Calculations with r2SCAN in VASP are used to identify the pressure that brings the lattice parameter c of RbV2SbO6 (I-42m) to 7.691 Å, within 0.003 Å. Results can be obtained at 0, 3, 6 and 9 GPa, and at no other settings.

The first run, at 0 GPa, gives 7.757 Å. It is known that pressure usually shortens the lattice parameters. As the value at this stage is too high, the search proceeds to 6 GPa, which gives 7.712 Å. Drawing a straight line through the two most recent runs gives an estimate of about 8.8 GPa. Of the available settings, 9 GPa lies nearest, and the run there gives 7.690 Å. The value falls within the accepted tolerance, which brings the search to an end after three runs.